**Selecting from crystals of space group P4/mmm by density of states near the Fermi level**

Our target is a density of states near the Fermi level of 0.24 states/eV per atom, with a tolerance of 0.01 states/eV per atom, somewhere among 10 crystals of space group P4/mmm. We calculate the candidates one by one with revPBE+D3(BJ) in CP2K 2026.2. Each candidate's mean atomic mass is known in advance. The values are:

```
candidate   mean atomic mass (u)
Ba2SbI                    130.83
Cs2LiAsBr6                 82.71
MgHgS2                     72.25
InPbS2                     96.53
InPbTe2                   144.31
InPbSe2                   119.99
InPbO2                     88.50
ZnAg                       86.62
AgBiSe2                   118.70
MgSnS2                     51.78
```

To choose the next candidate, the workflow relies on earlier results for crystals of space group P4/mmm: in these, a higher mean atomic mass mostly comes with a higher density of states near the Fermi level.

Our first calculation, for InPbSe2, gives a density of states near the Fermi level of 0.32 states/eV per atom.

The result is above the target. We move to a crystal with a lower mean atomic mass, InPbS2 at 96.53 u, and obtain 0.29 states/eV per atom.

A straight line through the last two results puts the target at a mean atomic mass of about 57.43 u. Of the candidates left, MgSnS2 comes nearest (51.78 u), and it gives 0.06 states/eV per atom.

From a straight line through the last two points, the target should lie near a mean atomic mass of 86.80 u. Among the remaining candidates, ZnAg (86.62 u) is closest, and it yields 0.24 states/eV per atom.

Its result is within the tolerance, so the search stops here with this crystal as the answer.